**Target transverse strain for ZrSi2O6 (C2), varying the strain along [100] under uniaxial stress**

The question is at which strain along [100] under uniaxial stress the transverse strain of ZrSi2O6 (C2) comes to 0.586 %, within 0.060 %. It is settled by PBE calculations run in VASP 6.6.1. Possible settings: -2, -1, +1 and +2 % only.

Starting at -1 %: 0.334 %.

Current result too low, and a crystal that is stretched in one direction usually shrinks across it, so the search moves to -2 %. Result: 0.577 %.

Close enough to 0.586 %, and the search stops here.